At what thickness of a film with (11-20) faces does the mean nearest-neighbour distance of Sb (R-3m) reach 2.8420 Å, to within 0.0040 Å? In this example we answer that question with PBEsol calculations in VASP 6.6.1. We are limited to a fixed set of settings here, namely 6.5, 10.8, 15.1 and 19.5 Å, so no other values can be chosen.

Starting at 19.5 Å, we obtain 2.8664 Å. Our first run sat at one end of the range of settings, and the value it gave was too high. The only way forward is towards the other end, so we try 15.1 Å next and obtain 2.8613 Å. The direction was right and the step too small, so we try 10.8 Å next. It gives 2.8405 Å. The result is close enough to the target value of 2.8420 Å, so no further runs are needed.

For reference, here are all of the runs from this example, in the order we made them.

| thickness (Å) | mean nearest-neighbour distance (Å) |
|---|---|
| 19.5 | 2.8664 |
| 15.1 | 2.8613 |
| 10.8 | 2.8405 |